**A search among films with (010) faces that contain oxygen for a given electron affinity: progress report**

The question is which of 13 films with (010) faces that contain oxygen has an electron affinity of 3.4 eV, within 0.2 eV. We calculate the electron affinity with r2SCAN in VASP, one candidate at a time. Before these calculations, the structures had already been relaxed with PBE. For each candidate, the band gap is known from previous calculations, as listed below.

```
candidate	crystal structure	film	band gap (eV)
SiGeO4(010)	P2_12_12	9.4 Å	3.685
TiSnO4(010)	Cmmm	13.4 Å	2.204
Li2CuO2(010)	Immm	3.7 Å	1.123
HfO2(010)	P2_1/c	5.2 Å	2.407
TiSiO4(010)	Pmn2_1	9.0 Å	3.300
TiVO4(010)	Cmmm	6.6 Å	0.385
Zr2HfO6(010)	–	8 Å, Hf at the surface	2.450
GePbO4(010)	Cmmm	13.7 Å	0.220
SnSiO4(010)	Cmmm	13.0 Å	1.851
MgHf2O5(010)	Cmcm	10.4 Å	4.111
LaBO3(010)	P2_1/m	10.3 Å	4.333
ZrTiO4(010)	P2_12_12	5.1 Å	3.321
RbAlO2(010)	Pna2_1	11.9 Å	3.393
```

A useful guide comes from earlier results for films with (010) faces that contain oxygen: where the band gap is larger, the electron affinity is mostly smaller. We started with GePbO4(010), which gives 7.5 eV. That is too high, so the next candidate should have a larger band gap. We chose TiSiO4(010), whose band gap is 3.300 eV, and it gives 4.7 eV. The result is above the target, which points to a crystal with a larger band gap. Next is LaBO3(010) (4.333 eV), giving 2.3 eV. A straight line through the last two results puts the target at a band gap of about 3.860 eV. Of the remaining candidates, SiGeO4(010) (3.685 eV) comes nearest, and it gives 4.1 eV. A linear estimate from the two most recent results gives a band gap of about 3.937 eV. The nearest remaining crystal is MgHf2O5(010), with 4.111 eV, and it gives 3.4 eV. MgHf2O5(010) meets the target with 3.4 eV, after five runs.